The aim is to find, among 13 crystals that contain antimony, one with a mean nearest-neighbour distance of 2.83 Å to within 0.04 Å. I compute the mean nearest-neighbour distance for one candidate at a time using rev-vdW-DF2 in VASP. The following table lists the mean atomic mass of all candidates, which is known beforehand.

| candidate | structure | mean atomic mass (u) |
|---|---|---|
| Ge2BiSb3Te8 | Cm | 124.3 |
| VGe2SbTe5 | P3m1 | 106.2 |
| MnSbTe3 | C2/m | 111.9 |
| AlGaSbAs | Pmm2 | 73.3 |
| CoAuSb4 | C2/m | 123.8 |
| Mg2SiSnSb4 | I-4 | 85.3 |
| NbGe2SbTe5 | P3m1 | 110.9 |
| MnNiSb2S6 | C2 | 55.0 |
| SbI3 | R-3 | 125.6 |
| Ga3SbN2 | P3m1 | 59.8 |
| Ba2NbSbO6 | Pmm2 | 58.5 |
| Ga4SbN3 | P3m1 | 55.3 |
| CuGeSb2Te5 | P3m1 | 113.1 |

For crystals that contain antimony, earlier results indicate that the mean nearest-neighbour distance is mostly larger where the mean atomic mass is higher. This guides my choice.

I start with Ba2NbSbO6, whose mean nearest-neighbour distance comes out as 2.21 Å. Since the value is too low, the next candidate should have a higher mean atomic mass. I take NbGe2SbTe5 (110.9 u), which yields 2.85 Å. This crystal matches the target of 2.83 Å within the tolerance, so it is the one I was looking for. The search took two runs.